**Search over biaxial strain in the (0001) plane for a target band gap in In8TeSe6S (R3m)**

We search for the biaxial strain in the (0001) plane at which the band gap of In8TeSe6S (R3m) reaches 0.827 eV within 0.030 eV, using PBE+D3(BJ) calculations in Quantum ESPRESSO. The available settings are limited to -3, -2, -1 and 0 %.

A first run at 0 % gives a value of 0.320 eV. The result at the extreme setting lies below the target, which leaves settings on a single side. Of these, -2 % is the next to run, and it returns 0.666 eV. From a straight line through the two most recent runs, the target lies at roughly -2.9 %. At -3 %, the closest available setting, we find 0.842 eV. The result meets the target of 0.827 eV within the tolerance, so the search stops after three runs.